## Searching films that contain titanium for a given density of states near the Fermi level

The search covers 15 films that contain titanium and seeks a density of states near the Fermi level of 1.17 states/eV per atom, within 0.03 states/eV per atom. Each step is one PBEsol calculation in Quantum ESPRESSO 7.5. Known mean nearest-neighbour distances of the candidates, from earlier calculations:

| candidate | crystal structure | film | mean nearest-neighbour distance (Å) |
|---|---|---|---|
| ZrTiSi4(010) | P-1 | 5.0 Å | 2.468 |
| Ti3MoN2(010) | Imm2 | 8.3 Å | 2.005 |
| ZrTi3N4(010) | C2/m | 4.6 Å | 2.043 |
| TiW4(010) | Fmmm | 9.0 Å | 2.681 |
| TiRh2W(110) | P4/mmm | 5.9 Å | 2.569 |
| TiTa(010) | Cmmm | 13.7 Å | 2.732 |
| TiCrSb2(11-20) | P-3m1 | 4.0 Å | 2.665 |
| Ti2CN(110) | P4/mmm | 10.6 Å | 2.063 |
| Zr2TiN3(10-10) | P-3m1 | 8.2 Å | 2.082 |
| TiMoN(110) | I4_1md | 4.4 Å | 1.949 |
| TiSi2(001) | Fddd | 6.4 Å | 2.529 |
| Ti2InC(11-20) | P6_3/mmc | 4.7 Å | 2.247 |
| TiNbO4(100) | Cmmm | 13.2 Å | 1.908 |
| ZrTi2N3(10-10) | P-3m1 | 10.6 Å | 2.041 |
| TiWSi2(010) | – | 8 Å, W at the surface | 2.618 |

Since earlier results for films that contain titanium mostly pair a larger mean nearest-neighbour distance with a higher density of states near the Fermi level, the search is guided by the mean nearest-neighbour distance.

1. The search starts with TiWSi2(010), which gives 0.69 states/eV per atom.
2. The result is below the target. A larger mean nearest-neighbour distance is needed, so TiTa(010) (2.732 Å) comes next and gives 1.73 states/eV per atom.
3. Drawing a straight line through the last two results gives a mean nearest-neighbour distance of about 2.671 Å. The closest remaining crystal is TiCrSb2(11-20), at 2.665 Å, with 1.16 states/eV per atom.

This matches the target of 1.17 states/eV per atom, so this crystal is the one sought. The search ends after three runs.